The surface energy of films that contain lanthanum: selecting a candidate with a desired value

The search covers 9 films that contain lanthanum, of which one with a surface energy of 0.32 J/m², to within 0.03 J/m², is required. Each candidate is calculated individually with PET-OMat-S in UPET.

The candidates, together with their mean nearest-neighbour distances from earlier calculations, are listed below.

| candidate | crystal structure | film | mean nearest-neighbour distance (Å) |
|---|---|---|---|
| LaS(001) | rock salt | 8.7 Å | 2.8689 |
| La5As4P(100) | Immm | 8.6 Å | 2.9166 |
| LaAl3Cu(100) | I4mm | 6.5 Å | 2.5996 |
| KLaAl8(010) | C2/m | 6.6 Å | 2.8047 |
| LaTe(001) | rock salt | 9.7 Å | 3.1594 |
| LaCo2P2(101) | I4/mmm | 10.6 Å | 2.3391 |
| La3Ni2B2N3(100) | I4/mmm | 7.4 Å | 1.9540 |
| LaPd2Ge2(100) | I4/mmm | 4.3 Å | 2.5759 |
| LaNiPtSi2(100) | I4mm | 6.3 Å | 2.4921 |

Among films that contain lanthanum, a larger mean nearest-neighbour distance has in earlier results mostly gone together with a lower surface energy. The search draws on this tendency.

The first calculation, for LaNiPtSi2(100), gives a surface energy of 1.22 J/m². To lower the result, the search moves to a larger mean nearest-neighbour distance, selecting LaTe(001) (3.1594 Å). The value obtained is 0.33 J/m². This crystal thus satisfies the criterion, and the search ends here.